**Picking a crystal with a set mean nearest-neighbour distance from crystals that contain molybdenum**

Which of 11 crystals that contain molybdenum has a mean nearest-neighbour distance of 2.462 Å, within 0.008 Å? The mean nearest-neighbour distance is calculated for one candidate at a time, with GFN1-xTB in tblite 0.8.0. The candidates and their known values of the mean atomic mass are given below.

| candidate | mean atomic mass (u) |
|---|---|
| W3MoSe4S4 (P3m1) | 91.0 |
| W3MoSe7S (P3m1) | 102.7 |
| W3MoSe6S2 (Pm) | 98.8 |
| WMo3TeSe7 (P3m1) | 96.0 |
| WMo3TeS7 (P3m1) | 68.6 |
| Ti4MoN5 (R-3m) | 35.7 |
| TaWMo2Se8 (Pmm2) | 99.0 |
| NbWMo2Se8 (P3m1) | 91.7 |
| Mo6SbSe8 (R-3) | 88.6 |
| NbMo3S8 (Imm2) | 53.1 |
| CoMo2S4 (C2/m) | 54.2 |

Earlier results for crystals that contain molybdenum show that those with a higher mean atomic mass mostly have a larger mean nearest-neighbour distance. This guides the choice of candidates.

1. Calculating W3MoSe7S first gives a mean nearest-neighbour distance of 2.514 Å.
2. Too high. A lower mean atomic mass should help, so WMo3TeSe7 (96.0 u) comes next and yields 2.575 Å.
3. Against expectation, WMo3TeSe7 gives a value further from the target, so the mean atomic mass is only part of the picture. The search continues. Since the value is too high, we turn to WMo3TeS7, with a lower mean atomic mass of 68.6 u. The result is 2.466 Å.

With this result, the search has found its crystal after three runs.